The aim is a crystal with a minimum direct gap of 4.3 eV, within 0.1 eV, chosen from 10 crystals of three elements. Candidates are calculated one by one with PBEsol in FLEUR. The geometries used here come from an earlier relaxation with r2SCAN, which is a different method. The table below lists the mean atomic mass of each candidate, which is already known.

```
candidate         structure  mean atomic mass (u)
Cs2PtI6               Fm-3m                 135.8
K3Cu3As2               R-3m                  57.2
NaNbN2                 R-3m                  36.0
Ca2MgO3               P-3m1                  25.4
YGaP2                 P-4m2                  55.1
CsPbBr3    cubic perovskite                 116.0
RbCdBr3              P6_3mc                  87.5
Si2GeC3              P6_3mc                  27.5
Al3As2N               I-4m2                  40.8
CaTiO3                 P4mm                  27.2
```

I rely on a pattern seen earlier for crystals of three elements: those with a higher mean atomic mass mostly show a smaller minimum direct gap.

The first candidate is CaTiO3. It gives 2.8 eV.

The value falls short, so I look for a lower mean atomic mass and pick Ca2MgO3, at 25.4 u. Its result is 4.3 eV.

That meets the target 4.3 eV within the tolerance, so the search ends with this crystal.